Search among films with (100) faces for a target work function

The task is to find which of 8 films with (100) faces has a work function of 4.41 eV, within 0.02 eV. The work function is calculated for one candidate at a time, with PBE in GPAW 26.7.0. Earlier calculations give the mean nearest-neighbour distance for every candidate. They are listed below.

```
candidate       crystal structure                     film  mean nearest-neighbour distance (Å)
Si3C(100)                    Fmm2                    5.1 Å                                 1.89
In2BiAs(100)                    –  10 Å, As at the surface                                 2.85
NbVAsP(100)                  Imm2                    5.0 Å                                 2.46
Fe2As(100)                 P4/nmm                    3.7 Å                                 2.41
BaCoCuAs2(100)              I-4m2                    8.3 Å                                 2.53
TiPt(100)                       –   9 Å, Pt at the surface                                 2.68
TiSi2(100)                   Cmcm                    3.5 Å                                 2.44
NbAsP(100)                   C2/m                    4.0 Å                                 2.54
```

Within films with (100) faces, the work function is mostly smaller where the mean nearest-neighbour distance is larger. This rule from earlier results directs the search.

A first calculation for Si3C(100) yields a work function of 4.84 eV.

This result is too high. A crystal with a larger mean nearest-neighbour distance is therefore next. This is TiSi2(100), with a mean nearest-neighbour distance of 2.44 Å. It gives 4.40 eV.

This is within the tolerance. This crystal is the one sought.